A crystal among films with (010) faces with the target ionisation energy

My goal was to find, among 15 films with (010) faces, one whose ionisation energy comes to 5.630 eV within 0.100 eV. I ran LDA calculations in Quantum ESPRESSO 7.5 for one candidate at a time. Before these calculations I had relaxed the crystal structures with r2SCAN. I already had the band gap of every candidate from previous calculations, listed below.

<table>
<tr><th>candidate</th><th>crystal structure</th><th>film</th><th>band gap (eV)</th></tr>
<tr><td>GeSe2O6(010)</td><td>P2_1/c</td><td>7.0 Å</td><td>3.35</td></tr>
<tr><td>AlIn2SbP2(010)</td><td>Imm2</td><td>10.7 Å</td><td>0.40</td></tr>
<tr><td>TlBS3(010)</td><td>P2_1/c</td><td>17.6 Å</td><td>1.63</td></tr>
<tr><td>KClO3(010)</td><td>P2_1/m</td><td>16.8 Å</td><td>5.11</td></tr>
<tr><td>SnSiO4(010)</td><td>Cmmm</td><td>12.9 Å</td><td>1.61</td></tr>
<tr><td>MgZn2O3(010)</td><td>Imm2</td><td>19.4 Å</td><td>1.54</td></tr>
<tr><td>Al2GaAs3(010)</td><td>Imm2</td><td>6.1 Å</td><td>0.35</td></tr>
<tr><td>BaCl2(010)</td><td>Pnma</td><td>9.4 Å</td><td>4.79</td></tr>
<tr><td>LiHC2O2(010)</td><td>P-1</td><td>14.1 Å</td><td>2.94</td></tr>
<tr><td>NaMoO3F(010)</td><td>P2_1/m</td><td>3.7 Å</td><td>3.79</td></tr>
<tr><td>AlBN2(010)</td><td>Cm</td><td>6.7 Å</td><td>2.07</td></tr>
<tr><td>Al3As2P(010)</td><td>Imm2</td><td>11.9 Å</td><td>1.07</td></tr>
<tr><td>CsCN(010)</td><td>Amm2</td><td>8.6 Å</td><td>4.32</td></tr>
<tr><td>Ge2TeSe(010)</td><td>Cm</td><td>12.1 Å</td><td>0.67</td></tr>
<tr><td>ScOF(010)</td><td>P2_1/c</td><td>7.7 Å</td><td>2.77</td></tr>
</table>

From what we already know about films with (010) faces, a higher ionisation energy usually comes with a larger band gap. That guided the next pick.

The first crystal I calculated was NaMoO3F(010), which gave 8.333 eV. Too high. Next I took Al2GaAs3(010), whose band gap is smaller (0.35 eV), and got 5.382 eV. A linear estimate from the two latest results gives a band gap near 0.64 eV. I picked Ge2TeSe(010), whose band gap of 0.67 eV is closest, and found 5.105 eV. Ge2TeSe(010) moved the result away from the target despite its band gap, which shows that band gap isn't the whole story. The search went on from there. As the last result was too low, the search moved to a larger band gap and took MgZn2O3(010) (1.54 eV), giving 6.474 eV. Following a straight line through the last two results, the target lies at a band gap of about 1.00 eV. The nearest crystal left is Al3As2P(010) (1.07 eV), and its result was 5.600 eV. So this one fits, and I did not need to look further.